The question here is at which biaxial strain in the (111) plane the density of ZrCr2 (cubic Laves) reaches 7.175 g/cm³, within 0.010 g/cm³. We answer it with r2SCAN calculations in VASP. Keep in mind that calculations can be run only at -1.5, 0, +1.5 and +3 %, so the answer has to be one of these settings.

At 0 %, the first calculation gives 7.268 g/cm³.

The result so far is too high, and stretching a crystal usually lowers its density. On that basis the search continues with +1.5 %, which returns 7.182 g/cm³.

This is within the tolerance, so the search ends here.